The ionisation energy of films that contain sulfur and a search for a target value

The question here is which of 13 films that contain sulfur has an ionisation energy of 5.67 eV, within 0.07 eV. The ionisation energy is calculated one candidate at a time with LDA in CP2K 2026.2. For the relaxation of the crystal structures, PBEsol was used, a different method from the one behind these values. For each candidate, the band gap has been calculated before, and the values are given in the table below.

<table>
<tr><th>candidate</th><th>crystal structure</th><th>film</th><th>band gap (eV)</th></tr>
<tr><td>CdSO4(100)</td><td>Pmn2_1</td><td>13.0 Å</td><td>2.75</td></tr>
<tr><td>Ge5Te4S(010)</td><td>Cm</td><td>4.1 Å</td><td>0.58</td></tr>
<tr><td>GaCuSeS(010)</td><td>Cc</td><td>15.4 Å</td><td>0.82</td></tr>
<tr><td>GaInS3(11-20)</td><td>R3c</td><td>12.7 Å</td><td>1.29</td></tr>
<tr><td>Zn3Hg2S5(11-20)</td><td>–</td><td>8 Å, S at the surface</td><td>1.48</td></tr>
<tr><td>Zn2SeS(11-20)</td><td>R3m</td><td>5.8 Å</td><td>2.07</td></tr>
<tr><td>Ge5Te2Se2S(010)</td><td>Cm</td><td>8.0 Å</td><td>0.71</td></tr>
<tr><td>Na3AsS4(001)</td><td>I-43m</td><td>10.5 Å</td><td>1.62</td></tr>
<tr><td>MgCdSeS(11-20)</td><td>R3m</td><td>4.2 Å</td><td>2.57</td></tr>
<tr><td>Zn5TeSeS3(100)</td><td>Imm2</td><td>3.9 Å</td><td>1.79</td></tr>
<tr><td>CdHg2S3(11-20)</td><td>P3m1</td><td>4.2 Å</td><td>1.47</td></tr>
<tr><td>Zn5Te3S2(11-20)</td><td>R3m</td><td>6.1 Å</td><td>1.72</td></tr>
<tr><td>InTlS2(11-20)</td><td>R-3m</td><td>7.7 Å</td><td>0.83</td></tr>
</table>

Earlier results for films that contain sulfur show that those with a larger band gap mostly also have a higher ionisation energy. This was used to guide the choice of candidates.

The search starts with CdHg2S3(11-20), which gives 5.78 eV.

This is too high, so the next candidate has a smaller band gap: InTlS2(11-20), with 0.83 eV. It gives 5.66 eV.

This matches the target of 5.67 eV within the tolerance, so the search among the crystals ends here.